The share of Sr replaced by Ba at which SrO2 (Cmcm) attains a given lattice parameter b

To determine the share of Sr replaced by Ba at which SrO2 (Cmcm) attains a lattice parameter b of 8.2002 Å, within 0.0030 Å, a series of r2SCAN calculations was carried out in the unnamed plane-wave code. Calculations are available only at 0, 6.25, 12.5 and 25 %, so the search is confined to these settings.

At 0 %, the initial run yields 8.2723 Å.
With the first run placed at one end of the range of settings and its result too high, the remaining candidates all lay on one side, and the following run, at 12.5 %, gave 8.2053 Å.
A further step in the same direction, to 25 %, yields 8.1988 Å.
This lies within the tolerance, and the search ended there.
The runs suggest, on interpolation, that exactly 8.2002 Å is reached at about 22.31 %.

All runs mentioned in the preceding account are summarized below in their original order.

\begin{tabular}{lr}
\hline
share replaced (\%) & b (Å) \\
\hline
0 & 8.2723 \\
12.5 & 8.2053 \\
25 & 8.1988 \\
\hline
\end{tabular}